### Finding the biaxial strain in the (001) plane at which SnSeS (Cm) reaches a target mean nearest-neighbour distance

I looked for the biaxial strain in the (001) plane that brings the mean nearest-neighbour distance of SnSeS (Cm) to 2.6471 Å, within 0.0020 Å, using PET-OMat-S+D3(BJ) in UPET and trying one setting after another. Runs are possible only at -1.6, -0.8, 0, +0.8 and +1.6 %, so that is the set of settings to choose from.

My starting point was 0 %, and the result there was 2.6362 Å. The value so far was too low, and since stretching a crystal usually moves its atoms apart, the next setting had to lie on the side that corrects this. I chose +1.6 %, which gave 2.6516 Å.

From a linear estimate based on the last two runs, the target should lie near +1.13 %, so I went to the nearest available setting, +0.8 %, and got 2.6439 Å. No setting reached the target in the end. +0.8 % and +1.6 % are neighbours among the available settings, and 2.6471 Å lies between their results, yet neither result falls within the tolerance. The closer of the two is +0.8 %, with 2.6439 Å, and a straight line between them reaches the target at about +1.13 %.